GLLB-SC calculations in GPAW 26.7.0 are used to find the biaxial strain in the (100) plane that gives BaSn2PbO6 (Amm2) a minimum direct gap of 4.153 eV. A result within 0.030 eV counts as a match. Before these calculations, each structure had been relaxed with r2SCAN. The settings that can be computed are -4.5, -3, -1.5 and 0 %.

First run: 3.675 eV at 0 %.

The search began at the end of the range. That first value was too low. So the remaining settings all lie on one side. Next comes -3 %, which gives 4.138 eV. This lies close enough to the target of 4.153 eV. The search stops after two runs.